### Which pressure brings ZrCl4 (P2/c) to the target band gap?

We want the pressure that brings the band gap of ZrCl4 (P2/c) to 0.96 eV, allowing 0.10 eV either way. Calculations with PBEsol in the unnamed code settle this. The settings we can compute are limited to 0, 1.8, 18, 30, 45 and 60 GPa.

Our first run is at 0 GPa and gives 3.69 eV. A first run at the outermost setting gave a value that was too high. The only way to go from there is toward the other end, so we tried 1.8 GPa next and got 3.33 eV. Following a straight line through the last two runs, the target falls at about 13.7 GPa. So the next run is at 18 GPa, the nearest available setting, giving 1.67 eV.

The linear estimate from the last two runs is about 24.9 GPa. The nearest setting we can use is 30 GPa, and it gives 1.50 eV. A linear estimate based on the last two runs gives about 68.1 GPa. The closest available choice is 60 GPa, which yields 1.01 eV. That is inside the tolerance for a target of 0.96 eV, so we stop after five runs.